I search 13 films with (010) faces for a net spin moment per atom of 0.8 μB, within 0.1 μB. Each candidate gets its own PBEsol calculation in Quantum ESPRESSO 7.5.

The density of states near the Fermi level of each candidate is known from earlier calculations and appears in the table below.

```
candidate,crystal structure,film,DOS within 0.2 eV of the Fermi level (states/eV per atom)
Zr2VN3(010),Immm,8.9 Å,0.54
MnFeB2(010),Pmc2_1,12.1 Å,0.60
Fe3Ni5Pd2B10(010),–,"7 Å, Pd at the surface",0.44
Hf2V2SO7(010),–,"13 Å, S at the surface",0.54
Fe3Co2Ni5B10(010),–,"7 Å, Co at the surface",0.56
Sr3Fe2O5(010),Immm,7.6 Å,0.44
Fe2Co2NiPt(010),Amm2,3.6 Å,1.37
Fe4Ni(010),Fmmm,3.9 Å,1.18
AlFeCo2(010),–,"8 Å, Al at the surface",0.93
CoNiB(010),Ima2,7.4 Å,0.96
NbMn(010),–,"11 Å, Mn at the surface",1.07
Nb2CrCN2(010),Imm2,8.6 Å,0.41
HfVO4(010),–,"13 Å, O at the surface",0.51
```

I let earlier results for films with (010) faces guide the choice. In those, the net spin moment per atom is mostly larger where the density of states near the Fermi level is higher. I start with HfVO4(010), which gives 0.2 μB. The result falls short, so a crystal with a higher density of states near the Fermi level comes next. For AlFeCo2(010) (0.93 states/eV per atom) I get 1.2 μB. Since the result lies above the target, I pick MnFeB2(010), whose density of states near the Fermi level is lower at 0.60 states/eV per atom. It gives 0.8 μB. It falls within the tolerance, so this crystal is the one, found after three runs.